The question is which of 12 crystals that contain niobium has a formation energy of -2.71 eV/atom. A tolerance of 0.09 eV/atom is allowed. Each candidate is calculated one at a time with PBE in VASP. The volumes per atom below are taken from earlier calculations, one per candidate.

| candidate | volume per atom (Å³) |
|---|---|
| Ta3Nb3C4N2 (C2) | 12.02 |
| TaNbCo4 (P-6m2) | 12.67 |
| Ta5NbSb2 (P-4m2) | 18.58 |
| Nb2AlCo (F-43m) | 15.54 |
| TiTa2NbO8 (Cmm2) | 11.70 |
| TaNb3Mo2C3 (P3m1) | 13.59 |
| LuNbPb2O6 (P4/mmm) | 14.74 |
| NaTiNb2O6 (P4/mmm) | 12.56 |
| NbAlBi (Cc) | 22.16 |
| Nb6AlIn (Pm-3) | 18.18 |
| TaNbAs2O10 (Pmc2_1) | 16.29 |
| TaNb2AlCo8 (Cm) | 12.30 |

For crystals that contain niobium, volumes per atom and formation energies mostly rise together in earlier results. So a larger volume per atom points to a higher formation energy. The choice follows this rule.

The first candidate is Nb2AlCo. Its formation energy comes out as 0.02 eV/atom. This is too high. So a crystal with a smaller volume per atom comes next. That is TiTa2NbO8, with a volume per atom of 11.70 Å³. It gives -2.73 eV/atom. The result meets -2.71 eV/atom. So this crystal is the answer.